## Search over pressure for a target minimum direct gap of CO2 (rutile)

The aim was to find the pressure at which the minimum direct gap of CO2 (rutile) reached 9.27 eV, within 0.01 eV. This was answered with HSE06 calculations in VASP. The structures used here came from an earlier relaxation with r2SCAN+rVV10. Only the settings 0, 1, 2 and 4 GPa were available for the runs.

The first run, at 0 GPa, gave 8.96 eV.

After the first run at an extreme setting gave a value that was too low, the search was limited to settings on one side. The result for 2 GPa was 9.23 eV.

The last step had gone the right way but not far enough, so the next run was made further on, at 4 GPa. It gave 9.26 eV.

This was within the tolerance, and the search ended after three runs.